Status of the search among crystals that contain tellurium for a wanted band gap

My aim is a crystal among 8 crystals that contain tellurium with a band gap of 1.89 eV, give or take 0.10 eV. I run HSE06@PBE calculations in GPAW for one candidate after another. Before these calculations, the structures had been relaxed with LDA. For every candidate I already have the mean atomic mass, given in this table.

```
candidate  structure  mean atomic mass (u)
Mg4TeSe2S       Amm2                  51.9
Mg4TeSe3          Cm                  57.7
Ge5Te4S           Cm                  90.6
Na2TeH2O          Pm                  31.9
Rb2TeCl6       Fm-3m                  56.8
AlAgTe2        I-42d                  97.5
LiAlTe2         R-3m                  72.3
Sr3Te2O9        R-3c                  47.3
```

For crystals that contain tellurium, the band gap is mostly smaller where the mean atomic mass is higher, according to earlier results. This guided my choice.

First I calculated LiAlTe2, and the band gap is 0.64 eV. The value is below the target. I therefore chose Sr3Te2O9, with its lower mean atomic mass of 47.3 u, and got 4.15 eV. Drawing a straight line through the two latest results suggests a mean atomic mass of roughly 63.4 u. The closest remaining crystal is Mg4TeSe3, at 57.7 u, which yields 2.95 eV. None of my three runs produced the crystal I was after. The results and the search rule place its mean atomic mass between 57.7 u and 72.3 u, and no untried candidate on my list has a value there. The closest was Mg4TeSe3, with 2.95 eV.